The question is which of 14 sheets that contain oxygen has an ionisation energy of 4.24 eV, within 0.20 eV. The ionisation energy is calculated with PBEsol in GPAW 26.7.0, one candidate at a time.

Here are the mean nearest-neighbour distances of the candidates, taken from calculations done before:

| candidate | mean nearest-neighbour distance (Å) |
|---|---|
| Pb2SO | 2.582 |
| CdMoSO6 | 1.744 |
| WMoO4 | 2.019 |
| CdMoSeO6 | 1.804 |
| ZnWO4 | 1.846 |
| CdPbO2 | 2.219 |
| GeSiO3 | 1.825 |
| CdMoTeO6 | 1.859 |
| NiCl2O8 | 1.510 |
| Sn3Se2S2O2 | 2.334 |
| GeSnO4 | 1.963 |
| ZrTe2O8 | 1.829 |
| MoO3 | 1.751 |
| WO2 | 2.035 |

What helps in picking candidates is that, for sheets that contain oxygen, earlier results mostly pair a larger mean nearest-neighbour distance with a lower ionisation energy. First up is WMoO4, with an ionisation energy of 6.51 eV. To bring the value down, the next candidate needs a larger mean nearest-neighbour distance. That is Sn3Se2S2O2, with 2.334 Å, which gives 6.28 eV. Too high. A larger mean nearest-neighbour distance should help, so Pb2SO is next, with a mean nearest-neighbour distance of 2.582 Å, and it gives 4.30 eV. So this crystal is the one, found after three runs.